Films that contain aluminium: search for a given electron affinity

Goal: find among 10 films that contain aluminium a crystal whose electron affinity is 3.771 eV, within 0.040 eV. Each candidate was calculated separately with HSE06@PBE in GPAW 26.7.0. We did not relax the structures again. They had been relaxed earlier with PBE.

Earlier calculations had given the band gap for every candidate, as shown in the following table.

| candidate | crystal structure | film | band gap (eV) |
|---|---|---|---|
| AlGa2Sb2As(100) | Imm2 | 8.6 Å | 1.04 |
| AlBPN(11-20) | P3m1 | 11.1 Å | 2.27 |
| Al2InP3(100) | Cmc2_1 | 12.0 Å | 2.51 |
| AlGa4As5(010) | Cm | 6.1 Å | 0.92 |
| Al2Ga2AsP3(010) | Cm | 5.9 Å | 1.76 |
| Al2GaP3(11-20) | P3m1 | 3.9 Å | 2.93 |
| InAlN2(100) | Pna2_1 | 5.8 Å | 2.26 |
| Al2TeC(11-20) | R3m | 7.3 Å | 1.58 |
| Al2CS(11-20) | P3m1 | 5.2 Å | 1.65 |
| AlGa5As6(010) | Cm | 12.2 Å | 1.57 |

The choice followed earlier results for films that contain aluminium, in which a larger band gap was mostly accompanied by a smaller electron affinity.

A first calculation for Al2TeC(11-20) gave 3.569 eV.

This was too low, so a crystal with a smaller band gap came next: AlGa2Sb2As(100), whose band gap is 1.04 eV. It gave 3.951 eV.

Too high. The next candidate, AlGa5As6(010), had a larger band gap of 1.57 eV and came out at 3.775 eV.

The result was within the tolerance, and the search ended with this crystal.